Target pressure of Li2S (antifluorite): determination of the biaxial strain in the plane normal to [111]

At which biaxial strain in the plane normal to [111] does the pressure of Li2S (antifluorite) reach −1.31 GPa, within 0.09 GPa? Calculations with PBEsol in the unnamed plane-wave code answer this. Runs can be performed at -2.08, -1.67, -0.83, -0.42, +0.83, +1.25, +1.67, +2.08 and +2.5 % and at no other setting.

The search begins at +1.67 %, giving −1.02 GPa. The value so far is too high. Since stretching a crystal lowers the pressure in it, the next setting is +2.5 %, which gives −1.47 GPa. By a straight line through the last two results, the target lies at about +2.20 %. Run at the nearest setting, +2.08 %: −1.25 GPa. This meets the target within the tolerance, and no further runs are needed.